We search 8 crystals of two elements for a band gap of 1.9 eV within 0.1 eV, running PBE+D3(BJ) in CP2K on one candidate after another. Before these runs, PBE relaxes each crystal structure.

The mean atomic mass is known beforehand for each candidate:

```
candidate,structure,mean atomic mass (u)
Si3N4,Fd-3m,20.0
Ag3Sn,Pmmn,110.6
Ag2I3,R-3c,119.3
SiC,P3m1,20.0
BAs,zinc blende,42.9
AlSb,wurtzite,74.4
ZnS,R3m,48.7
Ge3C,P-6m2,57.5
```

The choice draws on earlier results for crystals of two elements: where the mean atomic mass is higher, the band gap is mostly smaller.

1. The search begins with Ag3Sn. Its band gap comes out at 0.0 eV.
2. Below target. Next comes ZnS, with a lower mean atomic mass (48.7 u), and the result is 2.0 eV.

This crystal fits the target of 1.9 eV, and the search stops here.